# Searching films with (11-20) faces for a chosen surface energy

To find which of 14 films with (11-20) faces reaches a surface energy of 1.184 J/m², to within 0.050 J/m², the candidates go through EAM calculations in LAMMPS 22 Jul 2025 one at a time. Earlier calculations supply one number per candidate, the mean nearest-neighbour distance:

```
candidate,crystal structure,film,mean nearest-neighbour distance (Å)
TiAl(11-20),WC type,10.1 Å,2.78
WMo2(11-20),P-3m1,6.7 Å,2.71
Ti(11-20),P6/mmm,6.9 Å,2.75
FeNi(11-20),WC type,8.6 Å,2.44
CoCu2(11-20),CdI2 type,3.7 Å,2.47
Ag(11-20),hcp,4.3 Å,2.79
Cu(11-20),hcp,5.1 Å,2.51
AlCoAg(11-20),P3m1,4.2 Å,2.57
Ni2Cu5(11-20),R-3m,5.1 Å,2.50
Al3Co(11-20),R-3m,8.4 Å,2.49
TiAlCu(11-20),P3m1,6.9 Å,2.66
Ni(11-20),hcp,6.2 Å,2.46
AgAu2(11-20),P-3m1,4.3 Å,2.69
CoNiPt(11-20),P3m1,3.9 Å,2.49
```

Earlier results for films with (11-20) faces show that those with a larger mean nearest-neighbour distance mostly have a lower surface energy. This guides the choice of the next candidate.

We begin with Ag(11-20). Its surface energy comes out as 1.024 J/m². The value is below the target, so the next choice is Ti(11-20), with a smaller mean nearest-neighbour distance of 2.75 Å, and it gives 1.173 J/m². The value lies within the tolerance, which makes this crystal the answer to the search.